Reaching a wanted mean nearest-neighbour distance in GaSb (zinc blende): a scan of the share of Ga replaced by In

Calculations with PBEsol in GPAW 26.7.0 are used to find the share of Ga replaced by In at which GaSb (zinc blende) has a mean nearest-neighbour distance of 2.81 Å, to within 0.01 Å. The choice is limited to 0, 25, 50, 75 and 100 %, because runs were possible only at these settings.

At 75 %, the first calculation gives 2.72 Å. This lies below the target. To find out which way to go, a second run is made at 50 %, and it gives 2.70 Å. The last step led away from the target. Switching to the other side at 100 % gives 2.81 Å. The difference from the target is within the tolerance, and the search was complete after three runs.